Which of 13 crystals that contain nitrogen has a band gap of 1.5 eV, within 0.1 eV? I calculated the band gap with LDA in GPAW 26.7.0, one candidate at a time. The structures used here were relaxed beforehand with PBEsol.

The known mean atomic mass of the candidates is as follows.

```
candidate,structure,mean atomic mass (u)
YAl4Ga3N8,Pm,32.38
InWN2,P6_3/mmc,81.67
AgCNO,R3m,37.47
ScBN2,P3m1,20.95
ZrHfN2,P2/m,74.43
Ga3AlN4,Pm,36.52
Si4GePbN8,Pm,36.02
Ti2NbN3,Cmcm,38.44
GaAlN2,R3m,31.18
GaC2N,P222_1,26.94
TiTa2N3,I4/mmm,75.30
Ti2MoCN2,Imm2,38.62
Sc2AlN3,Cmc2_1,26.49
```

I relied on a trend seen in earlier results for crystals that contain nitrogen: where the mean atomic mass is higher, the band gap mostly falls.

For the first candidate, GaAlN2, the band gap is 2.9 eV. Too high, so I looked for a higher mean atomic mass and took ZrHfN2 (74.43 u). The result is 0.0 eV. That is too low, so I turned next to a crystal with a lower mean atomic mass: Ti2MoCN2, whose mean atomic mass is 38.62 u. It gives 0.0 eV. Since the result is too low, the next candidate has a lower mean atomic mass. I chose YAl4Ga3N8 (32.38 u), which gives 2.4 eV. The linear estimate from the last two results is a mean atomic mass of about 34.72 u. Among the remaining crystals, Si4GePbN8 with 36.02 u is nearest, and its result is 1.5 eV. So this is the crystal that the search was meant to find, reached after five runs.